The question was which of 12 crystals that contain titanium had a formation energy of −0.597 eV/atom, within 0.100 eV/atom. It was answered by PBE calculations in VASP, one candidate after another. For each candidate, the volume per atom from earlier calculations is given here.

| candidate | structure | volume per atom (Å³) |
|---|---|---|
| Hf3TiO8 | Pmm2 | 11.04 |
| TiNb | R-3m | 17.98 |
| TiAg2MoO6 | P4/mmm | 11.99 |
| Ti5MnBi2 | I4/mcm | 18.90 |
| ZrHfTi2N4 | P4mm | 10.90 |
| Ti3W3SiGe2 | P-62m | 15.64 |
| TiAl2W | P3m1 | 16.25 |
| Sr2TiRuO6 | I4/m | 12.30 |
| HfTiGe2O8 | I-4 | 10.25 |
| TiTaWC3 | Imm2 | 10.60 |
| Ti6NbCrC4 | P-6m2 | 12.67 |
| TiAl2Ni | Heusler | 14.19 |

Earlier results for crystals that contain titanium showed that those with a larger volume per atom mostly had a higher formation energy. This guided the choice of candidates.

The search started from TiNb, which gave 0.166 eV/atom.

Being too high, this pointed to a crystal with a smaller volume per atom. The choice was TiAl2W, with 16.25 Å³, and it gave 0.037 eV/atom.

The value exceeded the target, so the search moved to a smaller volume per atom, taking TiAl2Ni (14.19 Å³). It gave −0.320 eV/atom.

A straight line through the last two results put the target at a volume per atom of about 12.59 Å³. Of the crystals left, Ti6NbCrC4 came nearest (12.67 Å³), and it gave −0.554 eV/atom.

With this, the crystal matching −0.597 eV/atom had been found, after four runs.